The search covers 12 films that contain sulfur and stops at one whose ionisation energy is 5.788 eV, within 0.070 eV. Calculations use PBEsol in VASP, one candidate per run.

The following table lists the band gap for each candidate, taken from earlier calculations.

```
candidate	crystal structure	film	band gap (eV)
CuBiS2(100)	Pnma	12.3 Å	0.338
ZnBeS2(11-20)	R3m	5.4 Å	2.245
K3SbS4(001)	I-43m	15.3 Å	2.128
MgZn2SeS2(11-20)	P3m1	3.9 Å	2.786
Li2S(110)	antifluorite	16.1 Å	3.382
PbSnS2(010)	Amm2	8.1 Å	1.016
Mg3TeSeS(11-20)	P3m1	8.5 Å	2.309
Ra4Ba6Sr5S15(100)	–	11 Å, Ra at the surface	1.720
Pb5Te2Se2S(11-20)	R3m	6.6 Å	0.515
TaCuS3(001)	Pnma	11.7 Å	0.347
AgBiS2(11-20)	R-3m	4.0 Å	1.288
Mg2Zn3Se2S3(11-20)	R3m	3.9 Å	2.915
```

The choice of candidate follows a trend from earlier results for films that contain sulfur: where the band gap is larger, the ionisation energy is mostly higher as well. Calculation of ZnBeS2(11-20) comes first and gives 6.255 eV. The result lies above the target. Next is Ra4Ba6Sr5S15(100), whose band gap of 1.720 eV is smaller, and the calculation gives 3.620 eV. Linear estimate from the last two results: a band gap of about 2.152 eV. Nearest candidate left: K3SbS4(001), with 2.128 eV, giving 5.806 eV. The result is close enough to the target, and the search stops at this crystal.